## Locating the pressure that gives H4CN2O (P-42_1m) a chosen effective hole mass

Target: an effective hole mass of 3.98 mₑ for H4CN2O (P-42_1m), within 0.03 mₑ. The setting varied is pressure, and each run uses HISS in the unnamed plane-wave code. Structures come from an earlier relaxation with HSE06+D3. Runs can be performed only at 0, 2, 4 and 6 GPa.

At 0 GPa, the first result is 4.56 mₑ. The first run used a setting at one end of the available range, and its value was too high. Only settings on one side therefore remain, and the next is 4 GPa, which gives 4.10 mₑ. Moving on in the same direction to 6 GPa gives 3.97 mₑ. The result is close enough to the target, and no further runs are needed.